We have 15 crystals that contain tin, and we want the one whose maximum atomic spin moment comes to 1.54 μB, give or take 0.20 μB. Each candidate gets its own PBE+U calculation in VASP.

The table below lists the volume per atom for each candidate, taken from earlier calculations.

| candidate | volume per atom (Å³) |
|---|---|
| Gd2Au2Sn (P4/mbm) | 24.6 |
| VSnBiO5 (P-1) | 16.6 |
| Mn6NiSnO12 (Cm) | 10.7 |
| BaEuSnS4 (P2_1/c) | 28.2 |
| CrSnO2F2 (C2/c) | 14.4 |
| GdFe6Sn6 (P6/mmm) | 17.7 |
| Eu5Sn2P6 (Pbam) | 26.5 |
| RbNiSn3O8 (Cm) | 13.8 |
| Rb2Co3SnF12 (R-3m) | 17.2 |
| EuCu9Sn4 (I4/mcm) | 17.0 |
| EuCo4Sn6 (I-42m) | 19.7 |
| GdNi4Sn2 (P4_2/mnm) | 16.6 |
| GdCoSn4 (Pmma) | 24.3 |
| Ni3Cu2SnO8 (P6_3mc) | 10.9 |
| Rb2CrSn3O9 (P6_3/mmc) | 15.5 |

Earlier results give a useful rule for crystals that contain tin: where the volume per atom is larger, the maximum atomic spin moment is mostly larger as well. We let this guide the choice.

Starting with Rb2Co3SnF12, the maximum atomic spin moment is 2.80 μB.

The result exceeds the target, so a smaller volume per atom is needed. CrSnO2F2 has 14.4 Å³ and gives 2.91 μB.

CrSnO2F2 doesn't follow the rule of thumb, since its result lies further from the target. So there is more to it than the volume per atom. With the result above the target, we try Ni3Cu2SnO8, whose volume per atom of 10.9 Å³ is smaller. Its result is 1.62 μB.

That matches the target of 1.54 μB, and we can stop after three runs.